## The formation energy of crystals that contain niobium: looking for a match

One at a time, 8 crystals that contain niobium are examined with r2SCAN in the unnamed code to find a crystal whose formation energy comes to −1.826 eV/atom, within 0.090 eV/atom.

Each candidate's mean nearest-neighbour distance is known from earlier work of this kind and is shown in the following table.

| candidate | mean nearest-neighbour distance (Å) |
|---|---|
| ScNbInC (P6_3mc) | 2.4288 |
| TiNbB (P3m1) | 2.2285 |
| NbAl5Pt2 (I4/mmm) | 2.5922 |
| TaNbO5 (Amm2) | 1.9289 |
| TaNb3Ga4O16 (I-42m) | 1.9654 |
| TaNbSe8 (P422) | 2.5657 |
| TiNbV2O8 (Cmmm) | 1.9528 |
| NbBi2O6 (Pbca) | 2.0825 |

The choice of candidates is guided by a trend seen in earlier results for crystals that contain niobium, in which a larger mean nearest-neighbour distance is mostly accompanied by a higher formation energy.

Beginning with TiNbV2O8, the formation energy is found to be −2.876 eV/atom. Since the value is too low, the next candidate should have a larger mean nearest-neighbour distance. TiNbB, with 2.2285 Å, gives −0.291 eV/atom. The target should lie near a mean nearest-neighbour distance of 2.0648 Å, by a straight line through the last two results. NbBi2O6 has 2.0825 Å, the nearest value left. The calculation gives −1.798 eV/atom. With this value close to −1.826 eV/atom, the search has found its crystal after three runs.